We now ask at which biaxial strain in the (0001) plane the density of In4SbAs2P (R3m) reaches 5.282 g/cm³, to within 0.008 g/cm³, and we answer this with calculations using PBE in SIESTA. Here the choice is limited: a run can be performed at -2.25, -1.5, -0.75 and 0 %, and at no other setting.

The first run, at -0.75 %, gives 5.164 g/cm³. So far the result is too low. Physics tells us that stretching a crystal usually lowers its density, and following that hint we move to -2.25 %, where the value comes out at 5.277 g/cm³. That falls within the tolerance, so no further runs are needed, and the search is complete after two runs.